### Tuning the mean nearest-neighbour distance of Ni2Ge (P6_3/mmc) through the pressure

This search looks for the pressure that gives Ni2Ge (P6_3/mmc) a mean nearest-neighbour distance of 2.372 Å, within 0.001 Å. Each run is a calculation with r2SCAN in VASP. Runs were possible at a fixed set of values, namely 0, 1.5, 3, 4.5 and 6 GPa.

We start at 3 GPa. The result is 2.359 Å. A known effect guides the next step: pressure usually brings the atoms closer together. The value so far is too low. So the search moves to 0 GPa. That run gives 2.371 Å. This result is close enough to the target of 2.372 Å. The search is over after two runs.